The task is to find the biaxial strain in the (0001) plane that brings the band gap of Mg5Zn3O8 (R3m) to 1.845 eV, within 0.006 eV. Each run is a PBE calculation in Quantum ESPRESSO. Runs are available only at -1, -0.5, 0, +0.5 and +1 %.

The first run, at 0 %, gives 1.875 eV. We are above the target. To learn the direction, a second run is needed. At +1 % it gives 1.817 eV. A linear estimate from the last two runs points to about +0.52 %. The closest setting we can use is +0.5 %. The result there is 1.846 eV. The target was 1.845 eV. This result lies within the tolerance, so we stop after three runs.